To find out which pressure brought the Debye temperature of MoSi2 (I4/mmm) to 811.1 K (within 3.0 K), I did a series of calculations in VASP 6.6.1 with PBEsol. I was limited to runs at 0, 5, 10 and 15 GPa, so no intermediate settings were tried.

I started at 0 GPa, which gave 757.6 K. The result from the first run, made at an end setting, was too low. Because no setting existed past that end, the search could only continue in one direction, and 10 GPa gave 794.0 K. A straight line through the last two runs reached the target at about 14.7 GPa. The nearest available setting was 15 GPa, which gave 810.1 K. The result was within the tolerance, which ended the search after three runs.